Adjustment of strain along [001] under uniaxial stress to reach a set volume per atom for TiO2 (P4_2/mnm)

This search determined the strain along [001] under uniaxial stress at which the volume per atom of TiO2 (P4_2/mnm) equalled 10.352 Å³ within 0.005 Å³, using PBEsol in VASP 6.6.1. Calculations could be carried out only at -1, 0, +1 and +2 %.

The first run, at +1 %, gave 10.384 Å³. The value so far was too high. Since stretching a crystal usually gives it more volume, the next run used -1 %, which gave 10.318 Å³. From the last two runs, a linear estimate placed the target at roughly 0.0 %. The nearest setting available was 0 %, which gave 10.352 Å³. The result lay within the tolerance around the target of 10.352 Å³, so no further run was made.